# Ba2LaSbO6 (C2/m): lattice parameter a against pressure

Search for the pressure that brings the lattice parameter a of Ba2LaSbO6 (C2/m) to 10.31 Å, within 0.03 Å, using PBEsol calculations in VASP. We are restricted to 0, 3, 6 and 12 GPa. Any other setting cannot be run.

At 6 GPa the result is 10.37 Å. The result is too high, and pressure usually shortens the lattice parameters. Moved to 12 GPa accordingly, which gives 10.24 Å. The target of 10.31 Å lies between the results of the neighbouring settings 6 GPa and 12 GPa. Both fall outside tolerance, so the search stops here. 6 GPa is the nearer, at 10.37 Å. A straight line between them meets the target at roughly 8.8 GPa.